## Screening crystals that contain barium for a given band gap

Using the unnamed code with r2SCAN, the band gap is calculated for candidates from 11 crystals that contain barium, one at a time, until one reaches 6.1 eV within 0.1 eV. Earlier calculations give the following values of formation energy for the candidates.

```
candidate,structure,formation energy (eV/atom)
BaSe3,P-42_1m,-1.24
Ba4CdO5,I4/m,-2.40
Ba4CaZr5O15,Cmmm,-3.56
BaCaZnN2,Cmcm,-0.65
Ba2ZrSnO6,P4/mmm,-3.04
BaZr2SnO6,I-42m,-3.06
Ba2RuSnO6,Fm-3m,-2.19
Ba2H3S6N,P-62m,-0.76
Ba2Mn2As2O,P6_3/mmc,-1.44
BaCa3Cl4F4,I4mm,-3.51
Ba3SnO5,I4/mcm,-2.53
```

In earlier work on crystals that contain barium, those with a higher formation energy were mostly found to have a smaller band gap. Candidates are picked with this in mind.

A first calculation, for BaCaZnN2, returns 1.1 eV. The value falls short of the target, so the next candidate should have a lower formation energy. BaCa3Cl4F4, at -3.51 eV/atom, gives 6.1 eV. This is the crystal that was sought, and the search ends here.